# MgSiO3 (C2/c): setting the formation energy by changing the share of Mg replaced by Zn

This search looks for the share of Mg replaced by Zn at which the formation energy of MgSiO3 (C2/c) comes to −2.463 eV/atom, within 0.030 eV/atom. Each run uses PBEsol in VASP. Only the values 0, 25, 50, 75 and 100 % can be sampled in the calculations.

At 25 %, the first run gives −2.762 eV/atom. Too low so far. To find the direction, a second run is made at 50 %, giving −2.623 eV/atom. A linear estimate from the last two runs puts the target near 79 %. The closest setting is 75 %. It gives −2.466 eV/atom. The value is within the tolerance. No further runs are needed. The search took three runs.

The following table gives all runs above, in the sequence in which they were made.

| share replaced (%) | formation energy (eV/atom) |
|---|---|
| 25 | −2.762 |
| 50 | −2.623 |
| 75 | −2.466 |